Using CP2K with PBE+D3(BJ), we look for the biaxial strain in the (0001) plane at which the minimum direct gap of AlInAsP (P3m1) comes to 1.20 eV, to within 0.01 eV. Runs are possible only at -0.75, 0, +0.75 and +1.5 %.

Starting at 0 % yields 1.18 eV. Since the value is too low and a single run cannot tell the direction, +1.5 % is tried next, giving 1.10 eV. Since the last step moved away from the target, the next run is at −0.75 % on the other side, giving 1.20 eV. The target of 1.20 eV is met within the tolerance, and the search is complete after three runs.

For reference, every run from the steps above is collected here, in order.

| strain (%) | minimum direct gap (eV) |
|---|---|
| 0 | 1.18 |
| 1.5 | 1.10 |
| −0.75 | 1.20 |